**Finding a target effective hole mass among crystals of three elements**

Among 10 crystals of three elements, we want one whose effective hole mass is 0.237 mₑ, within 0.020 mₑ. The effective hole mass is calculated for each candidate in turn, with r2SCAN+D4 in VASP 6.6.1. The crystal structures had been relaxed beforehand with PBE+D3(BJ). For each candidate, the minimum direct gap from earlier calculations is listed below.

| candidate | minimum direct gap (eV) |
|---|---|
| Al2SeS (P-6m2) | 2.729 |
| Ga5InTe6 (Cm) | 1.024 |
| Al4Se3S (P3m1) | 2.744 |
| Al2SeS (P6_3mc) | 2.705 |
| Bi3SbTe6 (Cm) | 0.347 |
| Bi2Te2S (R-3m) | 0.318 |
| GaInS2 (P-6m2) | 1.419 |
| In4Se3S (Pmn2_1) | 0.891 |
| MgAl2S4 (R-3m) | 2.868 |
| In2SeS (P-3m1) | 0.940 |

For crystals of three elements, earlier results point to a trend: the minimum direct gap and the effective hole mass mostly rise together. So a larger minimum direct gap suggests a larger effective hole mass, and we pick accordingly.

First up is Al4Se3S, with an effective hole mass of 0.490 mₑ. That is too high, so we move to a crystal with a smaller minimum direct gap: GaInS2, at 1.419 eV. It gives 0.406 mₑ. Too high. Next is In2SeS, whose minimum direct gap is smaller at 0.940 eV, and it gives 0.251 mₑ. The search is done, since this crystal is the match. Total: three runs.